We search 12 crystals that contain indium for a Debye temperature of 168.0 K, within 10.0 K, and calculate the Debye temperature for one candidate at a time with MACE-MPA-0 in MACE 0.3.16.

The following table shows the volume per atom of the candidates, which earlier calculations provide.

| candidate | volume per atom (Å³) |
|---|---|
| GaInTeSe (C2) | 31.201 |
| AlGaInP3 (Cm) | 22.725 |
| KMg2InS4 (I-42m) | 25.913 |
| In3Rh2 (P-3m1) | 19.924 |
| AlIn3Cd2O8 (R-3m) | 13.489 |
| Al3InSe6 (Cm) | 24.220 |
| La2LuInO6 (R3) | 15.542 |
| In4CN3 (Pm-3m) | 12.985 |
| ScAlInN3 (P3m1) | 10.987 |
| LiInS (P4/mmm) | 22.615 |
| AlGaInP3 (P3m1) | 22.701 |
| GaInAg2TeSe3 (P1) | 28.866 |

The choice follows a trend from earlier results. In crystals that contain indium, the Debye temperature is mostly lower when the volume per atom is larger. The first candidate is Al3InSe6, and its Debye temperature is 249.9 K. With the result above the target, we turn to a larger volume per atom. The candidate GaInAg2TeSe3 has a volume per atom of 28.866 Å³ and gives 170.2 K. The search stops here, after two runs, because this crystal meets the target closely enough.